## Tuning the band gap of ZrHf2S6 (R-3) by varying the biaxial strain in the (0001) plane

This search looked for the biaxial strain in the (0001) plane that gave ZrHf2S6 (R-3) a band gap of 1.185 eV, within 0.008 eV. The band gap was calculated with r2SCAN, using VASP 6.6.1. Before these calculations, all structures had been relaxed with PBE+D3(BJ). For this question, the available settings were -1, 0, +1 and +2 %, and each run used one of these values.

The first run, at 0 %, gave 1.085 eV. The value was below the target. Since one run could not show the direction, a second run was made at +2 %, which gave 1.188 eV. This result was close enough to the target of 1.185 eV, and the search was stopped after two runs.